Which biaxial strain in the (10-10) plane brings the maximum zone-centre phonon frequency without LO shift of Si3Ge (P3m1) to 397.9 cm⁻¹? We accept results within 0.7 cm⁻¹. Each run is done with SevenNet at the SevenNet-0 level. Runs are only possible at -2, -1, 0, +1 and +2 %.

Run 1 is at +2 % and gives 386.8 cm⁻¹.

Run one sat at the edge of the available settings. The value it gave was too low. So the search can only move one way from here. Next up is 0 %, which gives 391.6 cm⁻¹.

Drawing a straight line through the last two results gives about -2.6 %. The next run is at -2 %, the nearest option. The result is 400.2 cm⁻¹.

A straight line through the last two runs reaches the target at about -1.5 %. The nearest available setting is -1 %, which gives 398.1 cm⁻¹.

This value is close enough to the target of 397.9 cm⁻¹. The search took four runs.